# A crystal with the wanted band gap among crystals of space group P6_3/mmc that contain oxygen

You want to know which of 9 crystals of space group P6_3/mmc that contain oxygen comes to a band gap of 0.71 eV, give or take 0.10 eV. I work through them one at a time with AM05 in SIESTA 5.4.2. Before these calculations, PBEsol serves to relax the crystal structures.

Here is the known mean atomic mass of every candidate.

```json
[
  {"candidate": "GaInO3", "mean atomic mass (u)": 47},
  {"candidate": "Ba2Mn2Sb2O", "mean atomic mass (u)": 92},
  {"candidate": "K3Mo2BrO7", "mean atomic mass (u)": 39},
  {"candidate": "YAuO2", "mean atomic mass (u)": 79},
  {"candidate": "K3Mo2IO7", "mean atomic mass (u)": 42},
  {"candidate": "AlAuO2", "mean atomic mass (u)": 64},
  {"candidate": "YAlO3", "mean atomic mass (u)": 33},
  {"candidate": "BaMnO3", "mean atomic mass (u)": 48},
  {"candidate": "K3Mo2ClO7", "mean atomic mass (u)": 35}
]
```

For crystals of space group P6_3/mmc that contain oxygen, earlier results show the band gap mostly falling as the mean atomic mass rises. I use this to pick the next candidate.

For K3Mo2IO7, the first candidate, the band gap comes out at 2.67 eV.

Too high, so I move to a higher mean atomic mass. AlAuO2 has 64 u and comes out at 0.75 eV.

This lies within the tolerance, so the search ends with this crystal after two runs.